The task is to find the biaxial strain in the (100) plane at which AlGaCo2 (P4/mmm) has a minimum optical phonon frequency of 187 cm⁻¹, to within 1 cm⁻¹, using calculations with PBE in VASP 6.6.1. You are limited to the settings -0.8, 0, +0.8 and +1.6 %, and no runs can be made at values in between.

As a starting point we take 0 %, and the result is 184 cm⁻¹. That is below the target, but one point is not enough to know in which direction to move. A second run at +0.8 % gives 181 cm⁻¹. A linear estimate from the last two runs puts the target at roughly −0.80 %. The nearest setting available is −0.8 %, which gives 187 cm⁻¹. Since the value now falls within the tolerance, no further runs are needed, and the search finishes after three runs.